## Picking out one of the crystals that contain scandium by its effective hole mass

Using r2SCAN in the unnamed plane-wave code, we calculate the effective hole mass of 13 crystals that contain scandium one at a time until one reaches 0.35 mₑ, within 0.06 mₑ. The table lists the band gap of every candidate, taken from earlier calculations.

```
candidate,structure,band gap (eV)
LaScO3,cubic perovskite,3.290
Sc2Al4GaInO12,P-1,3.064
LuYSc8Ga2N12,C2/m,0.542
La2YSc3O9,P4/mmm,3.119
YScAlN3,C2/c,0.961
ScBiO3,I4/mcm,1.291
KScHf2O6,Amm2,4.004
YSc2Ga2N5,R3m,1.219
YSc2GaN4,I4/mmm,0.900
ScInS2,P6_3/mmc,0.672
La2ScAlO6,R3,4.423
Y3Sc2InN6,P3m1,0.871
Y3ScAl4In4N12,P3m1,1.972
```

Earlier results for crystals that contain scandium show that those with a larger band gap mostly have a larger effective hole mass. We use this to guide the choice.

We begin the search with La2YSc3O9 and obtain 0.75 mₑ. That is too high, so we turn to a crystal with a smaller band gap: Y3ScAl4In4N12, with 1.972 eV. It gives 0.73 mₑ. Too high. A smaller band gap should help, so we try YSc2GaN4 (0.900 eV) and get 0.43 mₑ. A straight line through the last two results puts the target at a band gap of about 0.614 eV. Of the candidates left, ScInS2 comes nearest (0.672 eV), and it gives 0.30 mₑ. After four runs, ScInS2 reaches 0.30 mₑ and meets the target.